**A worked search through crystals that contain molybdenum for a given mean nearest-neighbour distance**

Among 12 crystals that contain molybdenum, the one with a mean nearest-neighbour distance of 2.131 Å is to be found, to within 0.030 Å. The candidates are calculated one at a time in ABINIT with LDA.

The table below gives the known mean atomic mass of all candidates.

```
candidate,mean atomic mass (u)
TiMoN2 (P-6m2),42.96
MoS2 (R3m),53.36
Ba2WMoO8 (I-4),56.87
TiNbMo2 (Heusler),83.17
SrMo2PbO8 (I-4),51.23
TaMo3 (Cmmm),117.20
CaMo2As2 (I4/mmm),76.36
TaNbMo2 (Heusler),116.44
MoSi2 (I4/mmm),50.71
CaMo2PbO8 (I-4),47.26
Al2Mo (P4/mmm),49.97
MoPbO4 (I4_1/a),61.19
```

In earlier results for crystals that contain molybdenum, crystals with a higher mean atomic mass mostly showed a larger mean nearest-neighbour distance. Candidates are therefore picked with this trend in mind.

A value of 2.623 Å is obtained for Al2Mo, the first candidate. This result is too high, so a crystal with a lower mean atomic mass is chosen next: TiMoN2, whose mean atomic mass is 42.96 u. It gives 2.124 Å. This result lies within the tolerance, and the search among the crystals is stopped here after two runs.